The question is which of 11 crystals of space group R3c has a band gap of 6.597 eV, within 0.100 eV. The band gap is calculated for one candidate at a time with HSE06 in VASP. Structures used here come from an earlier relaxation with PBE. Already known for all candidates, the mean atomic mass is listed below.

| candidate | mean atomic mass (u) |
|---|---|
| ScCrO3 | 28.99 |
| AlGaO3 | 28.94 |
| ZrZnO3 | 40.92 |
| ScAlO3 | 23.99 |
| ZrMnO3 | 38.83 |
| ZnSnO3 | 46.42 |
| ZrFeO3 | 39.01 |
| CrFeO3 | 31.17 |
| Ag3SbSe3 | 97.47 |
| NaNbO3 | 32.78 |
| LaGaSe3 | 89.11 |

Earlier results for crystals of space group R3c show that those with a higher mean atomic mass mostly have a smaller band gap, and this guides the choice.

1. A first calculation, for ZrZnO3, yields a band gap of 5.342 eV.
2. The value lies below the target, so the search turns to a lower mean atomic mass and takes AlGaO3, at 28.94 u. This gives 5.416 eV.
3. With the result too low, ScAlO3 is chosen for its lower mean atomic mass of 23.99 u. It yields 6.617 eV.

This crystal is the one the search was looking for, found after three runs.